We run MACE with MACE-MPA-0 at several values of the biaxial strain in the (100) plane until the density of Hf2V2CN3 (C2/m) lies within 0.02 g/cm³ of 9.67 g/cm³. The setup permits runs at 0, +1, +2 and +3 %. No intermediate or further settings enter the calculation.

We start at 0 % and obtain 10.05 g/cm³.

So far the value is too high. We know that stretching a crystal usually lowers its density. The next run therefore uses +2 % and returns 9.80 g/cm³.

Drawing a straight line through the last two results, we expect the target at about +3.0 %. The run at +3 %, the nearest setting, yields 9.68 g/cm³.

The value falls within the tolerance. We stop the search.